Using LDA in SIESTA 5.4.2, we looked for the pressure at which the lattice parameter a of InBi3S6 (R3m) comes to 3.9443 Å, allowing a deviation of 0.0010 Å. The available runs are restricted to 0, 0.5, 1 and 1.5 GPa, and intermediate settings were not computed.

At 0 GPa, the starting point, the result is 3.9550 Å.

Given that pressure usually shortens the lattice parameters, a value that is too high points toward 0.5 GPa, and the run there gave 3.9474 Å.

The last step helped but did not go far enough, so 1 GPa, further along, came next and gave 3.9399 Å.

Between the neighbouring settings 0.5 GPa and 1 GPa the result crosses the target of 3.9443 Å, but neither lies within the tolerance, so no available setting fits. Of the two, 0.5 GPa comes closest with 3.9474 Å, and a linear estimate puts the target at about 0.71 GPa.